For MgO (Pm-3n) I look for the share of Mg replaced by Zn at which the mean nearest-neighbour distance comes to 1.982 Å, within 0.002 Å, using rigid-ion Morse calculations in LAMMPS. Runs are possible at 0, 16.7, 66.7, 83.3 and 100 %, and at no other settings.

My first calculation is at 100 %. It gives 1.966 Å.
Since the first run sat at the edge of the range and fell short, I can only move in one direction. I take 83.3 % and obtain 1.968 Å.
Right direction, too small a step. Moving on to 16.7 %, I find 1.982 Å.
That is within the tolerance, so I stop here.